Goal: a volume per atom of 12.298 Å³ for Sr2ScVO6 (P4/mmm), within 0.030 Å³, by varying the pressure. All runs use CHGNet 0.3.0 in the chgnet package. Calculations can be run at 0, 2, 4 and 6 GPa and at no other settings.

Starting at 0 GPa, the result is 12.801 Å³. With the value too high, the search moves toward 2 GPa because pressure lowers the volume per atom. That run gives 12.608 Å³. The linear estimate from the last two runs is about 5.2 GPa. The next run uses the nearest available setting, 6 GPa, and gives 12.297 Å³. Result at 6 GPa: 12.297 Å³. This meets the target, and the search ends after three runs.